Take Mg3Au (P6_3/mmc). We change its biaxial strain in the (0001) plane until the density is 5.414 g/cm³, within 0.010 g/cm³. The calculations are SevenNet-l3i5, done in SevenNet 0.13.0. There are runs at -1.6, -0.8, 0, +0.8 and +1.6 %. Those are the only settings we can use.

We start at 0 %. The result is 5.463 g/cm³.

The value came out too high. What we know is that stretching a crystal usually lowers its density. So +0.8 % is the sensible next step. It gives 5.410 g/cm³.

That result falls inside the tolerance. The search ends here, with two runs in total.